To find which of 13 crystals of space group P4/mmm comes within 0.020 Å of a mean nearest-neighbour distance of 2.544 Å, I ran PBEsol in GPAW for one candidate at a time. For every candidate, the mean atomic mass is known in advance:

| candidate | mean atomic mass (u) |
|---|---|
| InPd2Sb | 112.4 |
| MnCoPd6 | 94.0 |
| TiAlRu2 | 69.2 |
| FePt3 | 160.3 |
| MgZnS2 | 38.5 |
| SrCaHf2O6 | 58.1 |
| Ga2PdPt | 110.2 |
| Ba2CeSnO6 | 62.9 |
| Sc6GaBiC2 | 57.2 |
| Ta2NbCo9 | 82.1 |
| VPb2BiO6 | 77.0 |
| Sc2V2CuPd | 60.3 |
| Al4Ni3Ag | 49.0 |

The choice of candidates rests on earlier results for crystals of space group P4/mmm: those with a higher mean atomic mass mostly have a larger mean nearest-neighbour distance.

For Ba2CeSnO6, the first candidate, the result is 2.273 Å.

That is too low, so the next candidate has a higher mean atomic mass: InPd2Sb, at 112.4 u. It gives 2.863 Å.

A linear estimate through the last two results puts the mean atomic mass at about 85.6 u. The nearest remaining crystal, Ta2NbCo9 at 82.1 u, gives 2.540 Å.

This is the crystal in question. The search is finished after three runs.